**Tuning the band gap of SiO2 (Fd-3m) by share of Si replaced by Sn**

We search for the share of Si replaced by Sn at which the band gap of SiO2 (Fd-3m) reaches 5.594 eV within 0.200 eV, computing each run with PBEsol in VASP. The setup permits runs at 0, 25, 50, 75 and 100 %. No intermediate or further settings enter the calculation.

Starting at 75 %, we find 2.079 eV. The result falls short of the target. We test 25 % to learn which way the value moves and get 3.552 eV. Since the last step helps but does not reach the target, we move on to 0 % and find 5.473 eV. This is close enough to the target of 5.594 eV, and the protocol ends after three runs.